Take Mg2SiO4 (spinel). We change its biaxial strain in the (001) plane until the band gap is 5.250 eV, within 0.020 eV. The calculations are PBEsol, done in VASP 6.6.1. There are runs at -3, -2, -1 and 0 %. Those are the only settings we can use.

The first run is at 0 %. It gives 4.929 eV. At the extreme setting used first, the computed value is too low. The remaining settings lie on a single side, and -2 % is taken next. It gives 5.143 eV. A linear estimate from the last two points puts the target near -3.0 %. We run at -3 %, the closest available setting. That gives 5.236 eV. That result falls inside the tolerance. The search ends here, with three runs in total.